At which thickness of a film with (001) faces does HfO2 (rutile) reach a surface energy of 1.968 J/m², within 0.020 J/m²? We answer this with PBE calculations in VASP. We can run at 4.9, 8.1, 11.3 and 14.6 Å only.

We start at 11.3 Å and obtain 1.880 J/m². Since the result falls short and a single run cannot show the direction, we probe 4.9 Å. The result is 2.243 J/m².

Next comes 8.1 Å, between 4.9 Å and 11.3 Å, where the target lies. It gives 1.982 J/m². Since this falls within the tolerance, no further run is needed.